The lattice parameter c of Ti2FeSe2S2 (C2/m) should come to 5.85 Å, within 0.02 Å. The question is which pressure achieves this, and PBE calculations in CP2K 2026.2 settle it. Runs were possible at a fixed set of values, namely 0, 5, 10 and 20 GPa.

The first run, at 0 GPa, gives 5.96 Å.

So far the value is too high. Physics tells us that pressure usually shortens the lattice parameters. That points the search toward 10 GPa. The run there gives 5.76 Å.

Drawing a straight line through the last two results points to about 5.5 GPa. The closest setting we can use is 5 GPa. It gives 5.85 Å.

That counts as a match for 5.85 Å. The search stops after three runs.

The runs are gathered in the table that follows. Their order matches the order in which they were made.

```
pressure (GPa),c (Å)
0,5.96
10,5.76
5,5.85
```